**Tuning the in-plane stress of SnS2 (R-3m) by biaxial strain in the (0001) plane**

This section determines, by calculation with r2SCAN+D3(BJ) in the unnamed code, the biaxial strain in the (0001) plane that gives SnS2 (R-3m) an in-plane stress of 2.25 GPa to within 0.30 GPa. At settings other than -1.6, -0.8, +0.8 and +1.6 %, no runs could be done.

Starting at +0.8 %, one obtains 1.26 GPa. The current result is too low, and more stretching needs more tensile stress. This fixes the side on which the next setting is chosen. At +1.6 % the calculation gives 2.44 GPa. Since this value satisfies the tolerance, the search terminates after two runs. By interpolation between the runs, the setting that gives exactly 2.25 GPa is about +1.471 %.